Silicon vacancies in crystals that contain germanium: screening by defect formation energy

Goal: which of 16 silicon vacancies in crystals that contain germanium has a defect formation energy of 2.898 eV, within 0.070 eV? Defect formation energy calculated one candidate at a time, with PBEsol in GPAW. Earlier calculations give the maximum shift of a host atom of each candidate. They are listed below.

| candidate | crystal structure | defect | max. shift of a host atom (Å) |
|---|---|---|---|
| Si15Ge | Amm2 | Si vacancy (site 3 of 8), cell of 31 atoms | 0.32 |
| Si5Ge6Sn | Pmm2 | Si vacancy (site 3 of 3), cell of 23 atoms | 0.35 |
| Si4Ge3C | R3m | Si vacancy (site 2 of 4), cell of 31 atoms | 0.57 |
| Si8Ge3Sn | P3m1 | Si vacancy (site 5 of 8), cell of 35 atoms | 0.56 |
| Si3Ge3C | Cm | Si vacancy (site 6 of 6), cell of 27 atoms | 0.66 |
| Si5Ge | C2/m | Si vacancy (site 3 of 5), cell of 23 atoms | 0.31 |
| Si7Ge | R3 | Si vacancy (site 3 of 3), cell of 31 atoms | 1.05 |
| Si3Ge5 | R3m | Si vacancy (site 2 of 3), cell of 31 atoms | 0.39 |
| Si9Ge | Cm | Si vacancy (site 9 of 9), cell of 29 atoms | 0.46 |
| Si3Ge2C5 | R3m | Si vacancy (site 1 of 3), cell of 39 atoms | 0.18 |
| Si7Ge5 | R3 | Si vacancy (next to 1 Ge and 3 Si), cell of 23 atoms | 0.39 |
| Si3Ge2C | Imm2 | Si vacancy (next to 1 C), cell of 29 atoms | 0.47 |
| Si2Ge5 | C2/m | Si vacancy (next to 3 Ge and 1 Si), cell of 27 atoms | 1.13 |
| Si4Ge3Sn | P3m1 | Si vacancy (next to 3 Ge and 1 Si), cell of 31 atoms | 0.29 |
| W3Si5Ge | Fmm2 | Si vacancy (next to 1 Ge, 4 Si and 5 W), cell of 26 atoms | 0.14 |
| Si3Ge3Sn2 | P3m1 | Si vacancy (site 1 of 3), cell of 31 atoms | 1.51 |

For silicon vacancies in crystals that contain germanium, a larger maximum shift of a host atom mostly goes with a lower defect formation energy. That is from earlier results. We use it to pick the next candidate.

1. The Si vacancy in Si15Ge first. Result: 3.065 eV.
2. Over target, so larger maximum shift of a host atom next. Candidate the Si vacancy in Si3Ge5, maximum shift of a host atom 0.39 Å. Result: 2.236 eV.
3. This is below the target, so a crystal with a smaller maximum shift of a host atom is next: the Si vacancy in Si5Ge6Sn, with 0.35 Å. It gives 2.488 eV.

End of search. Going by the results and the rule used, the maximum shift of a host atom we want is between 0.32 Å and 0.35 Å. No candidate left to try is in that window. Nearest so far: the Si vacancy in Si15Ge (3.065 eV).